A screen of crystals of space group P3m1 that contain tellurium for a chosen maximum zone-centre phonon frequency without LO shift

The task was to find a crystal with a maximum zone-centre phonon frequency without LO shift of 131.44 cm⁻¹, within 8.00 cm⁻¹, among 12 crystals of space group P3m1 that contain tellurium. Calculations used PET-OMAD-S in UPET, one crystal after another.

The table shows the bulk modulus of the candidates, as found in earlier calculations.

| candidate | bulk modulus (GPa) |
|---|---|
| Cd2TeSe | 44 |
| Zn3CdTeS3 | 62 |
| Zn3TeS2 | 63 |
| ZnBeCdTe3 | 47 |
| Zn3HgTe4 | 46 |
| Mg2Cd4Te3Se3 | 42 |
| Zn3HgTe2S2 | 53 |
| ZnCd2TeS2 | 53 |
| MgHg3Te2S2 | 47 |
| InBiTe | 41 |
| Zn2HgTeSe2 | 53 |
| GaIn2Te2Se | 47 |

The choice followed earlier results for crystals of space group P3m1 that contain tellurium. In these, the maximum zone-centre phonon frequency without LO shift was mostly higher where the bulk modulus was higher.

1. The first candidate was Zn2HgTeSe2. Its maximum zone-centre phonon frequency without LO shift came out as 221.96 cm⁻¹.
2. That was too high. So a crystal with a lower bulk modulus came next: ZnBeCdTe3, with 47 GPa. It gave 466.67 cm⁻¹.
3. This time the rule of thumb failed. ZnBeCdTe3 was further from the target. So bulk modulus was not all that counted, and we continued. Since the value is above the target, InBiTe follows, with its lower bulk modulus of 41 GPa. It gives 130.06 cm⁻¹.

That result lay within the tolerance. This was the crystal looked for, found after three runs.